The biaxial strain in the (001) plane at which SiC (zinc blende) reaches a given density

At what biaxial strain in the (001) plane does the density of SiC (zinc blende) come to 3.30 g/cm³, within 0.01 g/cm³? This is answered by calculations with PBE+D3(BJ), carried out in GPAW. Calculations exist at -2, -1, 0, +1 and +2 %. Settings in between were not run.

The first setting tried is 0 %, and the result is 3.22 g/cm³. We know that stretching a crystal usually lowers its density. With the value so far too low, the next run is placed at −2 %. It gives 3.30 g/cm³. Since this falls within the tolerance, the search is complete.